We ask at which share of Li replaced by Na the lattice parameter c of LiTaO3 (R-3c) reaches 13.7320 Å, within 0.0030 Å, and answer this with SevenNet-0 calculations in SevenNet. It should be kept in mind that the calculations were restricted to 0, 25, 50, 75 and 100 %.

At 0 %, the initial run returns 13.8139 Å. With the extreme setting already giving too high a value, the search can only proceed in one direction. The next run therefore uses 25 %, and the value it gives is 13.7933 Å. Fitting a straight line to the last two results gives an estimate of about 99 %. The nearest available choice is 100 %, where the calculation returns 13.7300 Å. That result is close enough to the target, so no further runs are needed. In total the search took three runs.